We look for the share of Si replaced by Ge at which Si2Sn (Cm) has a formation energy of 0.0536 eV/atom, within 0.0050 eV/atom, using PBE+D3(BJ) calculations in CP2K. Calculations are available only at the following settings: 0, 12.5, 62.5, 75 and 100 %.

At 75 %, the result is 0.0806 eV/atom. The value is above the target, but the direction is not yet known, so we try 62.5 %. This gives 0.0962 eV/atom. A straight line through the last two runs reaches the target at about 97 %. The nearest available setting is 100 %, which gives 0.0506 eV/atom. This lies within the tolerance of the target, so the search ends after three runs.